Target: change in volume per atom of SiO2 (rutile) equal to -1.1 % within 0.1 %, varying pressure. Method PBEsol, code GPAW 26.7.0. Only 3, 6, 9 and 12 GPa can be run, and nothing in between.

Starting at 6 GPa gives -2.0 %. The value is below target. To find the direction, a second run at 9 GPa gives -2.9 %.

The last two runs, joined by a straight line, reach the target at roughly 3.0 GPa. At 3 GPa, the nearest possible setting, the result is -1.0 %. That is close enough to -1.1 % to be within the tolerance, so no further runs are needed.

Each run mentioned above is listed below, in the order it was performed.

| pressure (GPa) | change in volume (%) |
|---|---|
| 6 | -2.0 |
| 9 | -2.9 |
| 3 | -1.0 |